Goal: a band gap of 2.48 eV for SnS2 (CdI2 type), within 0.02 eV, set by shear strain between [11-20] and [1-100]. All runs are PBE0 calculations in PySCF 2.15.1. Before the calculations, each structure was relaxed with PBE+D3(BJ). Only the following settings are available for runs: 0, +1.5, +3 and +4.5 %.

A first calculation at +1.5 % yields 2.58 eV. The result exceeds the target. A second run at +3 %, to find the direction, gives 2.54 eV. A linear estimate from the last two runs puts the target at about +5.2 %. The run at +4.5 %, the closest setting, gives 2.43 eV. Look at +3 % and +4.5 %. No other setting lies between them. The target of 2.48 eV falls between their results. But both results miss the tolerance. So the search ends with +4.5 % as the closest, at 2.43 eV. Drawing a straight line between the two results gives about +3.8 %.